I looked among 12 crystals of space group P4/mmm that contain selenium for a maximum zone-centre phonon frequency without LO shift of 302.08 cm⁻¹, within 20.00 cm⁻¹. The maximum zone-centre phonon frequency without LO shift was calculated for one candidate after another, with MACE-MPA-0 in MACE. For all candidates, the mean atomic mass was known beforehand. It is listed here.

```
candidate   mean atomic mass (u)
ZrZnSeO2                    53.5
BaSnSeO2                    73.4
La2AlGaSe6                  84.8
KTi2BiSe6                   81.8
TiPbSeO2                    73.2
Ba2ZrSnSe6                  95.8
CaCuSe2                     65.4
Mn6Zn2SeC                   55.1
Pt2SeO                     121.3
CdSnSeS                     85.5
In2TeSe                    109.1
Ge4Te3Se                    94.0
```

I relied on a trend seen in earlier results for crystals of space group P4/mmm that contain selenium: where the mean atomic mass is higher, the maximum zone-centre phonon frequency without LO shift mostly falls.

I started with Ge4Te3Se, which gives 155.62 cm⁻¹. Too low, so I looked for a lower mean atomic mass and took KTi2BiSe6 (81.8 u). The result is 231.25 cm⁻¹. A straight line through the last two results puts the target at a mean atomic mass of about 70.4 u. Of the remaining candidates, TiPbSeO2 comes nearest, at 73.2 u. It gives 339.81 cm⁻¹. The linear estimate from the last two results is a mean atomic mass of about 76.2 u. Among the remaining crystals, BaSnSeO2 with 73.4 u is nearest, and its result is 320.66 cm⁻¹. This crystal meets the target of 302.08 cm⁻¹, and I ended the search here.